This section searches 11 crystals of space group P-43m for a volume per atom of 27.2 Å³, with a tolerance of 0.7 Å³. The volume per atom is calculated for each candidate in turn, with PBEsol in Quantum ESPRESSO.

The candidates and their known mean atomic mass are as follows:

| candidate | mean atomic mass (u) |
|---|---|
| Zr3SiC4 | 43.7 |
| In4Sb3P | 106.9 |
| NaLi3TiSe4 | 45.3 |
| Na7LiS4 | 24.7 |
| MnInF4 | 41.0 |
| B4P3N | 18.8 |
| Cs4MoS4 | 84.0 |
| Ga3AlAs4 | 67.0 |
| MgBe3Te4 | 70.2 |
| Al4SbP3 | 40.3 |
| Be4TeSe3 | 50.1 |

Among crystals of space group P-43m, a higher mean atomic mass has mostly gone with a larger volume per atom in earlier results, and the search uses this as a guide.

The search starts with Zr3SiC4, whose volume per atom comes out as 14.6 Å³.

Too low, so MgBe3Te4 is tried next, with a higher mean atomic mass of 70.2 u. Its result is 24.7 Å³.

A straight line through the last two results puts the target at a mean atomic mass of about 76.8 u. Among the crystals left, Cs4MoS4 comes nearest, at 84.0 u, and gives 35.8 Å³.

The search ended without a match. Judging by the results so far and the rule that guided the search, the wanted crystal should have a mean atomic mass between 70.2 u and 84.0 u, but none of the untried candidates falls in that range. The closest result was that of MgBe3Te4, at 24.7 Å³.